### Target lattice parameter a of YAl3 (Cu3Au type) reached through the share of Al replaced by In

For YAl3 (Cu3Au type), the share of Al replaced by In giving a lattice parameter a of 4.25 Å (within 0.02 Å) is determined by a series of PET-MAD-S 1.6 runs in UPET. No settings other than 0, 16.7, 66.7, 83.3 and 100 % were considered in the runs.

Starting at 100 %, a value of 4.61 Å is obtained. The first run was made at the extreme setting and gave a value that is too high, so only settings on one side remain. The next run, at 66.7 %, gives 4.49 Å. The target is estimated at about 0 % by a straight line through the last two points. A run at 0 %, the nearest available setting, gives 4.25 Å. The target is thus met within the tolerance after three runs.